Tuning the volume per atom of Zr (fcc) through the share of Zr replaced by Ti

The aim of this part of the work was to locate the share of Zr replaced by Ti for which the volume per atom of Zr (fcc) equals 22.102 Å³ within a tolerance of 0.300 Å³. The calculations were carried out with PBEsol in VASP. Since runs are possible only at 0, 25, 50, 75 and 100 %, the answer is restricted to these values.

The first calculation, at 75 %, gives 17.988 Å³. The result lies below the target. Because one run alone does not indicate the direction of change, we carried out a second calculation at 25 %, which yields 20.868 Å³. The straight line defined by the last two results crosses the target at approximately 4 %, so the next run was made at 0 %, the nearest available setting. It yields 22.262 Å³. This is close enough to the target of 22.102 Å³ to fall within the tolerance, which ended the search.

All calculations referred to in the preceding paragraphs are gathered in the table below, listed chronologically.

| share replaced (%) | volume per atom (Å³) |
|---|---|
| 75 | 17.988 |
| 25 | 20.868 |
| 0 | 22.262 |